# Finding a crystal with a chosen formation energy among crystals that contain hafnium

The question here is which of 10 crystals that contain hafnium has a formation energy of -1.4429 eV/atom, within 0.1000 eV/atom. We calculate the formation energy for one candidate at a time, using LDA in VASP 6.6.1. Earlier calculations provide the volume per atom of every candidate, as summarized in the following table.

| candidate | volume per atom (Å³) |
|---|---|
| HfReSe2S2 (P-6m2) | 20.06 |
| Zr4Hf2C3N3 (C2/m) | 11.92 |
| HfTiC2 (P-6m2) | 10.77 |
| HfSiC2 (P3m1) | 12.73 |
| CaHfCo5Ni5 (Cmm2) | 12.21 |
| HfTaN2 (P-6m2) | 10.67 |
| HfTiV2O8 (Imm2) | 10.26 |
| HfTiCN (P3m1) | 10.56 |
| Hf3Nb2Ga3 (P6_3/mcm) | 17.49 |
| HfV2WO8 (Cmmm) | 10.58 |

Earlier results suggest a useful rule for crystals that contain hafnium: those with a larger volume per atom mostly have a higher formation energy. The search followed this rule.

We start with CaHfCo5Ni5, which gives -0.0764 eV/atom. The result is above the target. We therefore pick HfTiV2O8, whose volume per atom is smaller at 10.26 Å³, and obtain -3.1767 eV/atom. A linear estimate from the last two results gives a volume per atom of about 11.35 Å³. The closest remaining candidate is Zr4Hf2C3N3, at 11.92 Å³. It gives -1.4642 eV/atom. This crystal therefore meets the requirement, which completes the search after three runs.